Which of the 12 crystals of two elements reaches a Young's modulus of 86.62 GPa, within 6.00 GPa? To answer this, MACE-MPA-0 calculations in MACE are run for one candidate at a time. Listed below is the volume per atom of every candidate, as obtained in earlier calculations.

```
candidate           volume per atom (Å³)
FeNi2 (Cmcm)                      11.302
CuPd3 (I4/mmm)                    14.714
V4Pd5 (I4/mmm)                    14.526
CuPd (CsCl type)                  13.813
Ag2O (Pn-3m)                      18.821
Cu2Ru (Immm)                      12.706
PdIr3 (Cu3Au type)                14.513
PbO (rock salt)                   18.330
FeNi (P4/mmm)                     11.384
Nb2Hg (P6_3/mmc)                  18.775
Cu3Pt (Cu3Au type)                12.981
EuO (rock salt)                   16.420
```

Among crystals of two elements, a larger volume per atom has mostly gone with a lower Young's modulus in earlier results. The choice of candidates follows this trend.

1. The first candidate is CuPd, with a Young's modulus of 121.15 GPa.
2. Since the result is above the target, the next candidate has a larger volume per atom. The choice is CuPd3 (14.714 Å³), which gives 133.09 GPa.
3. Moving away from the target, the result for CuPd3 goes against the rule of thumb, and the volume per atom is evidently not all that counts. The search goes on. With the result too high, EuO is chosen for its larger volume per atom of 16.420 Å³. It yields 153.47 GPa.
4. The result for EuO moved away from the target, against the rule of thumb, so the volume per atom is not all that counts. The search continues. Since the result is above the target, the next candidate has a larger volume per atom. The choice is PbO (18.330 Å³), which gives 87.44 GPa.

With this result, the crystal sought has been found.